The search is for a crystal among 11 crystals that contain selenium whose minimum direct gap is 1.772 eV within 0.050 eV. Calculations with PBEsol in SIESTA 5.4.2 are done for one candidate at a time. The structures used were not relaxed with the present method but had been relaxed earlier with r2SCAN. The known values of mean atomic mass for all candidates are given in the following table.

```
candidate           mean atomic mass (u)
K3SbSe4 (R3c)                         69
YAgSe2 (P3m1)                         89
Pb2SeS (P4/nmm)                      131
ZrHf2SnSe8 (I-42m)                   100
Zn4TeSe2S (Cm)                        72
Pb2SeS (P3m1)                        131
MgZn4SeS4 (R3m)                       49
Mg4PbTe4Se (R3m)                      89
La2ScAlSe6 (Fm-3m)                    82
Mg2SeS (P3m1)                         40
HgPb3Se4 (R-3m)                      142
```

Earlier results for crystals that contain selenium indicate that those with a higher mean atomic mass mostly have a smaller minimum direct gap, and the choice was guided by this.

Starting with Zn4TeSe2S, a value of 1.003 eV is found.

To bring the result up, Mg2SeS was tried, having a lower mean atomic mass of 40 u. It gives 2.885 eV.

Too high a value is obtained, so the search moves to a higher mean atomic mass. K3SbSe4, at 69 u, gives 1.440 eV.

As the result is below the target, MgZn4SeS4 was chosen next for its lower mean atomic mass (49 u). This gives 1.798 eV.

The search therefore stops here, since this is the crystal that was sought.